A search over the biaxial strain in the (001) plane for a wanted minimum direct gap of Al4GaSbP4 (Cm)

The aim of this experiment is to find the biaxial strain in the (001) plane at which Al4GaSbP4 (Cm) has a minimum direct gap of 1.303 eV, with a tolerance of 0.010 eV. The runs use HSE06@PBE in GPAW. Before these calculations, the crystal structures had been relaxed with PBE. Calculations are available only at the following settings: -4.5, -3, -1.5 and 0 %.

We begin at 0 %, which yields 1.345 eV. The value obtained at the extreme setting used first is too high. This leaves only the settings on one side to be examined, beginning with -3 %, for which the calculation gives 1.215 eV. A straight line through the last two runs reaches the target at about -1.0 %. The nearest available setting is -1.5 %, which gives 1.280 eV. The target of 1.303 eV is bracketed by the neighbouring settings -1.5 % and 0 %, but it is reached by neither of them within the tolerance. The smaller deviation belongs to -1.5 %, with 1.280 eV. Drawing a straight line between the two results, the target would lie at about -1.0 %.